## Films with (110) faces that contain oxygen: selection by minimum direct gap

Among 9 films with (110) faces that contain oxygen, a crystal is sought whose minimum direct gap equals 4.466 eV, within 0.100 eV. Each candidate is calculated in turn with r2SCAN in VASP 6.6.1. The following table lists the mean nearest-neighbour distance of each candidate, known from earlier calculations.

```
candidate	crystal structure	film	mean nearest-neighbour distance (Å)
Ba2MgSO6(110)	Fm-3m	8.2 Å	1.943
ZrSiO4(110)	I4_1/amd	4.7 Å	1.724
HfSiO4(110)	I4_1/amd	9.3 Å	1.711
Ba2YNbO6(110)	Fm-3m	8.9 Å	2.153
Zn3SO2(110)	Cmc2_1	10.2 Å	2.002
LiInO2(110)	I4_1/amd	6.1 Å	1.938
LaVO4(110)	I4_1/amd	7.9 Å	1.836
BaWO4(110)	I4_1/amd	8.5 Å	1.935
HfSnO4(110)	I4_1md	9.7 Å	2.008
```

Previous results show a trend within films with (110) faces that contain oxygen: a larger mean nearest-neighbour distance mostly goes with a smaller minimum direct gap. The search uses this to choose. First in line is HfSnO4(110). Its calculated minimum direct gap is 3.030 eV. This is too low, so a crystal with a smaller mean nearest-neighbour distance comes next: LaVO4(110), whose mean nearest-neighbour distance is 1.836 Å. It gives 3.265 eV. Because the last result is too low, HfSiO4(110) is chosen next for its smaller mean nearest-neighbour distance, 1.711 Å. It yields 5.101 eV. A straight line through the last two results places the target at a mean nearest-neighbour distance of about 1.754 Å. Of the remaining candidates, ZrSiO4(110) comes closest (1.724 Å), and it gives 4.452 eV. The result matches the target of 4.466 eV within the tolerance, so this is the crystal that was looked for.